Among 10 crystals of 5 elements, one with a Debye temperature of 514.4 K is sought, within 10.0 K. The candidates are calculated one by one with MACE-MPA-0 in MACE.

Previously calculated values of the volume per atom are shown below. Each row is one candidate.

| candidate | structure | volume per atom (Å³) |
|---|---|---|
| LuY3Si6N8O6 | Cm | 11.88 |
| NaSr6LiIr2O12 | R32 | 14.32 |
| MgZnCd2Te2Se2 | P1 | 30.78 |
| CdSiGeSnO7 | P1 | 12.89 |
| ZnAl2In2CdO8 | Imm2 | 12.04 |
| Mg2ZnCdCu2O6 | Cm | 12.83 |
| Li3InMo2As2O14 | P-1 | 12.61 |
| Ti4Ni2PdPtSi4 | Pm | 14.12 |
| HfTiMo2CN3 | P3m1 | 10.66 |
| MgZnCdHgSe4 | Pm | 27.88 |

Candidates are chosen with one trend in mind. In earlier results for crystals of 5 elements, those with a larger volume per atom mostly show a lower Debye temperature.

First, Ti4Ni2PdPtSi4 is calculated. It gives 472.8 K. The value is too low. The next crystal, ZnAl2In2CdO8, has a smaller volume per atom of 12.04 Å³. The result is 474.0 K. This lies below the target. Next is HfTiMo2CN3, whose volume per atom is smaller, at 10.66 Å³. Its result is 518.7 K. This crystal meets the target. No further candidates were checked.